The task is to find which of 8 crystals that contain oxygen has a median optical transition energy of 5.86 eV, within 0.08 eV. The median optical transition energy is calculated for one candidate at a time with TM in VASP. We start from the band gap of the candidates, taken from earlier calculations and collected in the table below.

| candidate | structure | band gap (eV) |
|---|---|---|
| TiGeO3 | cubic perovskite | 2.0 |
| GeSiO3 | cubic perovskite | 2.4 |
| HfGeO3 | cubic perovskite | 1.5 |
| Ca2ZrTiO6 | P4/mmm | 1.8 |
| ZrTiPb2O6 | P4/mmm | 1.7 |
| GeSnO3 | cubic perovskite | 1.8 |
| ZrGeO3 | cubic perovskite | 1.4 |
| Sr2ZrTiO6 | P4/mmm | 2.0 |

To choose the next candidate, the workflow relies on earlier results for crystals that contain oxygen: in these, a larger band gap mostly comes with a higher median optical transition energy. Our first calculation, for GeSnO3, gives a median optical transition energy of 4.51 eV. The target lies above this result, so the search continues with GeSiO3, which has a larger band gap of 2.4 eV. It yields 5.86 eV. This is the crystal the search was looking for.